## Searching crystals that contain selenium for a target density

We look for a density of 6.663 g/cm³, within 0.100 g/cm³, among 12 crystals that contain selenium. One crystal is calculated at a time. The method is optB88-vdW, and the program is SIESTA.

For every candidate, the mean atomic mass is already available. The list follows.

| candidate | structure | mean atomic mass (u) |
|---|---|---|
| Cd3HgSeS3 | P3m1 | 89.12 |
| GaSe | R3m | 74.35 |
| Ti3ReSe3S5 | P3m1 | 60.59 |
| ZnSn2Se3 | I4/mmm | 89.95 |
| Zn5SeS4 | I-4m2 | 53.41 |
| Mg3Se2S | I-4m2 | 43.82 |
| GaCuSe2 | I-42d | 72.80 |
| HgCdSe2 | P3m1 | 117.74 |
| PdSe2 | CdI2 type | 88.12 |
| Zr2Te2SeS | P3m1 | 91.45 |
| TaCrSe2S2 | P3m1 | 75.83 |
| LuAlGa2Se6 | R3 | 81.52 |

The choice of candidate relies on earlier results for crystals that contain selenium. In those results, the density is mostly higher where the mean atomic mass is higher.

The first crystal tried is Cd3HgSeS3, with a density of 5.445 g/cm³. The value falls short of the target. The search moves to a higher mean atomic mass. HgCdSe2 has 117.74 u and gives 6.651 g/cm³. This crystal is the one that was searched for.